We want the share of Ag replaced by Cu at which AgBr (rock salt) has a lattice parameter a of 5.67 Å. A tolerance of 0.02 Å is allowed. The runs use PET-OMAD-S in UPET. Runs are possible only at 0, 25, 50, 75 and 100 %.

Starting at 100 % gives 5.26 Å. As the first run was made at an end of the range and fell short, there is just one direction left to explore. Trying 50 % gives 5.50 Å.

The linear estimate from the last two runs is about 15 %. We take 25 %, the closest available setting. The result is 5.59 Å. Draw a straight line through the last two points. It hits the target near 3 %. The next run is at 0 % and gives 5.68 Å. The result lies within the tolerance, so the search is over.